Among 12 crystals of space group I4mm that contain copper, a crystal with a volume per atom of 21.319 Å³, within 0.300 Å³, is sought. Candidates are calculated one after the other with r2SCAN in the unnamed plane-wave code.

For all candidates, the mean atomic mass is known in advance. The values are given in the following table.

| candidate | mean atomic mass (u) |
|---|---|
| SrLaCuO4 | 50.6 |
| Al2CuMo2 | 61.9 |
| Al6CuRuMo | 46.9 |
| Al6CuIrMo | 57.1 |
| Y4Cu4Se3SO4 | 58.9 |
| BaGa3Cu | 82.0 |
| SrEuCuO4 | 52.4 |
| BaCuSn3 | 111.4 |
| LaAl3Cu | 56.7 |
| CuPt2Mo2 | 129.1 |
| SrCuGe3 | 73.8 |
| ZrTiCu | 67.5 |

The selection is guided by a trend seen in earlier results for crystals of space group I4mm that contain copper: where the mean atomic mass is higher, the volume per atom is mostly larger as well.

A first calculation was made for SrEuCuO4, giving 12.594 Å³. To bring the result up, a candidate with a higher mean atomic mass is needed. The next calculation is for BaCuSn3, with a mean atomic mass of 111.4 u, and gives 26.927 Å³. A straight line through the last two results puts the target at a mean atomic mass of about 88.3 u. Of the remaining candidates, BaGa3Cu comes nearest (82.0 u), and it gave 21.291 Å³. This crystal is therefore taken to be the one sought, and the search is concluded after three runs.